### Results of the density search over crystals that contain sodium

To find which of 12 crystals that contain sodium reaches a density of 2.08 g/cm³ (within 0.20 g/cm³), I calculated candidates one after the other using PET-OMat-S in UPET 0.3.1.

For guidance I had the mean atomic mass of all candidates already, as in this table.

```
candidate              mean atomic mass (u)
Na2La2Ti3O10 (I4/mmm)                  36.9
Na2Sb2TeS3 (Cm)                        64.2
NaLaZr2O6 (Fm-3m)                      44.0
NaHO (P2_1/m)                          13.3
NaTiBrN (R3m)                          41.2
NaLiS (half-Heusler)                   20.7
NaAuB2Te4 (I422)                       94.0
K3NaHg8 (P3m1)                        145.4
Na2VO3 (Cmc2_1)                        24.2
NaHO (Cmcm)                            13.3
NaNbO3 (R3m)                           32.8
NaHgAs (P4/nmm)                        99.5
```

Among crystals that contain sodium, a higher mean atomic mass has mostly gone with a higher density in earlier results. That steered which candidate I picked next.

First up was NaTiBrN, with a result of 4.11 g/cm³.

With the result too high, NaHO (P2_1/m) came next because of its lower mean atomic mass (13.3 u). It gave 1.97 g/cm³.

This one fits, and the search ended after two runs.